## A screen of crystals of space group P4/mmm that contain palladium for a chosen Fermi velocity

The goal is a Fermi velocity of 2.92 ×10⁵ m/s, within 0.03 ×10⁵ m/s, among 8 crystals of space group P4/mmm that contain palladium. Each candidate is calculated in turn, using PBE in VASP 6.6.1. All crystal structures used here come from an earlier relaxation with PBEsol. Each candidate's mean atomic mass is known beforehand and given below.

| candidate | mean atomic mass (u) |
|---|---|
| TiCu2Pd | 70.34 |
| ZrCu2Pd | 81.18 |
| TiZn2Pd | 71.26 |
| Fe2CoPd | 69.26 |
| Mn2FePd | 68.04 |
| AuPd | 151.69 |
| NiPd | 82.56 |
| PdPt | 150.75 |

The choice is guided by earlier results for crystals of space group P4/mmm that contain palladium: where the mean atomic mass is higher, the Fermi velocity is mostly higher as well.

1. For TiCu2Pd, the first candidate, the result is 1.95 ×10⁵ m/s.
2. With the result too low, we turn to NiPd, which has a higher mean atomic mass (82.56 u). Result: 2.92 ×10⁵ m/s.

That matches the target of 2.92 ×10⁵ m/s, and the search among crystals stops here.